At which biaxial strain in the (100) plane does the strain normal to the plane of NbFeSe4 (Cm) come to 0.34 %, within 0.07 %? This was determined from PBE+D3(BJ) calculations performed in the unnamed code. Runs are available at -1, -0.5, +0.5 and +1 % and at no other settings.

We began at −1 %, which yielded 0.72 %. The value obtained so far was too high. Since a crystal that is stretched in a plane usually gets thinner across it, the next run used +0.5 %, which gave −0.37 %. The last two results, joined by a straight line, point to about −0.48 %. A calculation at the nearest available setting, −0.5 %, gave 0.36 %. The result is within the tolerance, and no further runs were needed. In total the search took three runs.